I want the biaxial strain in the (0001) plane at which Al2GaInO6 (R3) has a band gap of 5.17 eV, to within 0.03 eV. To find it, I run PBE0@PBE calculations in GPAW 26.7.0. I did not relax the structures again, as this had been done beforehand with PBE. Runs are only possible at -1.2, 0, +1.2 and +2.4 %.

At 0 % I obtain 5.38 eV. Since the result is too high and a single run shows no direction, I add a run at +1.2 %. It yields 5.18 eV. That is close enough to the target of 5.17 eV, and I stop.